### Target in-plane stress of TiSn2S6 (P-3m1) and the corresponding biaxial strain in the (0001) plane

This memo sets out a search for the biaxial strain in the (0001) plane giving TiSn2S6 (P-3m1) an in-plane stress of 1.8 GPa within 0.4 GPa, using PBE+D3(BJ) calculations in VASP. Runs are limited to -2.4, -1.2, +1.2 and +2.4 %, and no intermediate settings are available.

We began at -2.4 %, which gives -4.2 GPa. The value so far is too low. Since more stretching needs more tensile stress, the next setting is +1.2 %, on the side this indicates. It gives 1.8 GPa. The result is within tolerance of the target of 1.8 GPa, and the search closes here.